The question was which of these 10 crystals that contain selenium has a minimum direct gap of 0.7 eV, give or take 0.1 eV. I ran the candidates one by one with r2SCAN in VASP 6.6.1.

For guidance I used the mean atomic mass, which is known for all of them:

```
candidate     structure  mean atomic mass (u)
Cu2GePbSe2S2         C2                    79
RbSe3Cl             R3m                    72
Na2AlBSe4           I-4                    50
MgZn2SeS2          P3m1                    50
Pb3TeSe2           Immm                   151
GaIn3Se4          I-42m                    91
SrHfSe3            P4mm                   101
Al3InSe6             Cm                    67
Cd2SeS            P-6m2                    84
MgPb2TeSe2        P-3m1                   121
```

Among crystals that contain selenium, a higher mean atomic mass mostly goes with a smaller minimum direct gap. That guides the choice here.

First up was Al3InSe6. The result was 1.1 eV. The value was too high, so the next candidate needed a higher mean atomic mass. Cu2GePbSe2S2 has 79 u. Its result was 1.3 eV. The result for Cu2GePbSe2S2 moved away from the target, against the rule of thumb. So mean atomic mass isn't all that counts. I carried on with the search. Since the value exceeded the target, SrHfSe3, with a higher mean atomic mass of 101 u, was calculated next, yielding 1.5 eV. That didn't follow the rule. The result for SrHfSe3 moved away from the target, so more than mean atomic mass matters here. I kept going. To lower the result, the search moves to a higher mean atomic mass with MgPb2TeSe2 (121 u), which gives 1.2 eV. The result was above the target. So I went to a higher mean atomic mass and chose Pb3TeSe2 (151 u). That gave 0.7 eV. That matches 0.7 eV within the tolerance. This is the one. It took five runs.